**Finding the strain along [0001] under uniaxial stress that gives TiS (WC type) the wanted volume per atom**

At which strain along [0001] under uniaxial stress does the volume per atom of TiS (WC type) reach 14.264 Å³, within 0.010 Å³? We answer this with PBEsol calculations in VASP 6.6.1. The choice is restricted to the settings -2, -1, 0, +1 and +2 %, since runs are possible at these values only.

Our first run is at 0 % and gives 14.318 Å³. So far the value is too high. Since stretching a crystal usually gives it more volume, the next run moves to the side that this points to, with -2 %, and gives 14.204 Å³.

A linear estimate from the last two results puts the target near -0.9 %. We therefore run at -1 %, the closest available setting, and obtain 14.260 Å³. That meets the target: at -1 %, the result is 14.260 Å³, after three runs in total.